The question was which of 8 crystals of two elements has a minimum direct gap of 1.4 eV, within 0.2 eV. We calculated the minimum direct gap for one candidate at a time with r2SCANh in VASP. We did not relax the structures again. They had been relaxed earlier with PBE. For each candidate, the mean atomic mass was known beforehand:

| candidate | structure | mean atomic mass (u) |
|---|---|---|
| CuCl | wurtzite | 49.50 |
| InN | wurtzite | 64.41 |
| InP | wurtzite | 72.90 |
| InAs | wurtzite | 94.87 |
| Ta2O5 | Pbam | 63.13 |
| SiO2 | P4_2/mnm | 20.03 |
| Ta2O5 | Cmmm | 63.13 |
| InSb | wurtzite | 118.29 |

Among crystals of two elements, a higher mean atomic mass had mostly gone with a smaller minimum direct gap in earlier results, and we chose candidates accordingly. The search began with Ta2O5 (Cmmm). Its minimum direct gap was 4.0 eV. Since the result was too high, we chose InP, with a higher mean atomic mass (72.90 u). Its result was 1.4 eV. That matched the target of 1.4 eV, and no further crystals were checked.